Searching crystals that contain selenium for a given volume per atom

Here is the search for a volume per atom of 26.0 Å³, within 0.4 Å³, among 11 crystals that contain selenium. Each candidate was calculated in turn with PBE+D3 in GPAW 26.7.0. Here are the known values of the mean atomic mass for all the candidates.

| candidate | mean atomic mass (u) |
|---|---|
| Cd2TeSe (P-4m2) | 107.8 |
| CuSe (P4/nmm) | 71.3 |
| Zn2HgTe2Se (P3m1) | 110.9 |
| GeSeS (P3m1) | 61.2 |
| InSe (R3m) | 96.9 |
| Zn2SeS (P-4m2) | 60.4 |
| Cd4Se3S (P-43m) | 89.8 |
| Zn3CdTe2SeS (Cm) | 84.3 |
| Sb2Se3 (R-3m) | 96.1 |
| Zn3CdTe2Se2 (Cmm2) | 90.2 |
| InSe (P-6m2) | 96.9 |

Among crystals that contain selenium, a higher mean atomic mass has mostly gone with a larger volume per atom in earlier results. That steered which candidate I picked next.

Cd4Se3S came first and gave 27.5 Å³. The value was above the target. Going to a lower mean atomic mass meant Zn3CdTe2SeS, at 84.3 u, which gave 25.9 Å³. That puts it within the tolerance, so I stopped the search with this crystal.